We seek the biaxial strain in the (110) plane at which the volume per atom of BaSrHf2O6 (P4/mmm) comes to 14.61 Å³, within 0.03 Å³. Each run is a calculation with CHGNet 0.3.0 in the chgnet package. The available runs are limited to -0.8, 0, +0.8 and +1.6 %.

We begin at 0 %. The result is 14.55 Å³.

The value so far is too low. It is known that stretching a crystal usually gives it more volume. The next setting is therefore +1.6 %, on the side this points to. It gives 14.82 Å³.

The target is enclosed by the runs at 0 % and +1.6 %. At +0.8 %, inside that range, the value is 14.68 Å³.

No available setting meets the target of 14.61 Å³. The two neighbouring settings 0 % and +0.8 % give results on either side of it. Both miss the tolerance. The nearest result is that of 0 %, which gives 14.55 Å³. Linear interpolation places the target at about +0.37 %.